Target: an effective hole mass of 0.380 mₑ, give or take 0.030 mₑ. Candidates: 11 crystals that contain tellurium. Method: PBE in FLEUR MaX-R8.1, one crystal per run. All structures were first relaxed with PBEsol. The calculations here then started from them. For every candidate, the band gap is available from earlier calculations. They are listed below.

```
candidate       structure  band gap (eV)
PbTe            rock salt            0.7
SnPb4Te5           I4/mmm            0.4
BaTe            rock salt            1.6
La8TeSe2SO8          C2/m            2.2
K2TeBr3Cl3            R3m            2.1
BaTe2              I4/mcm            0.3
Zn2HgTe3           P6_3mc            0.3
Cd4TeS3             P-43m            0.8
BaLiTeF            P4/nmm            2.7
MgCdHgTe3            P3m1            0.4
Na2Te        antifluorite            2.1
```

In earlier results for crystals that contain tellurium, band gap and effective hole mass mostly rise together: a larger band gap, a larger effective hole mass. That tells us where to look. The first crystal calculated is BaLiTeF. Result: 0.649 mₑ. The result is above the target, so we move to a smaller band gap. K2TeBr3Cl3 has 2.1 eV and gives 1.557 mₑ. K2TeBr3Cl3 moves us away from the target instead of toward it. The band gap alone does not settle it. We go on searching. Since that is too high, we pick a crystal with a smaller band gap, namely BaTe2 at 0.3 eV. It gives 0.373 mₑ. With 0.373 mₑ, BaTe2 is within the tolerance. Done after three runs.